### Using pressure to adjust the lattice parameter a of ScInO3 (C2/m)

The goal is a lattice parameter a of 11.851 Å for ScInO3 (C2/m), with a tolerance of 0.020 Å. We vary the pressure and calculate each case with PBEsol in GPAW. Runs can only be made at 0, 2.5, 5 and 10 GPa.

Our first run is at 0 GPa. It yields 11.937 Å. Here the result is too high. Since pressure usually shortens the lattice parameters, we can tell where to look rather than guess. The next run uses 5 GPa, and it yields 11.782 Å. Drawing a straight line through the last two results, we expect the target near 2.8 GPa. We run at 2.5 GPa, the closest setting available, and obtain 11.861 Å. That value is near enough to the target, so we stop after three runs.